For Hf2SiSnO8 (I-4m2) we seek the biaxial strain in the (001) plane that brings its band gap to 3.44 eV, allowing a tolerance of 0.01 eV. The calculations are run with LDA in GPAW. All geometries were taken from earlier relaxations with r2SCAN. Runs are available at -1, 0, +1 and +2 % only, so the answer must be sought among these settings.

A first calculation at +1 % yields 3.40 eV. The result falls short of the target, and one run gives no sense of direction, so the next trial is at −1 %. It returns 3.46 eV. The straight line through the last pair of points crosses the target at about −0.3 %, so the next run is at 0 %, the nearest setting. It yields 3.44 eV. This lies within the tolerance, so we are finished after three runs.